### Finding the pressure that gives CoNiIr2Si4 (Pm) the wanted lattice parameter b

At which pressure does the lattice parameter b of CoNiIr2Si4 (Pm) reach 3.262 Å, within 0.010 Å? I answer this question with PBE calculations in VASP 6.6.1. I can only run the calculation at the following settings: 0, 4, 8 and 12 GPa.

At 12 GPa the calculation gives 2.983 Å. My result is too low at this point. Since pressure usually shortens the lattice parameters, the next setting should be 4 GPa. It gives 3.290 Å.

With the target caught between 4 GPa and 12 GPa, the next run is at 8 GPa, which gives 3.255 Å. With this I have reached 3.262 Å within the tolerance, after three runs in all.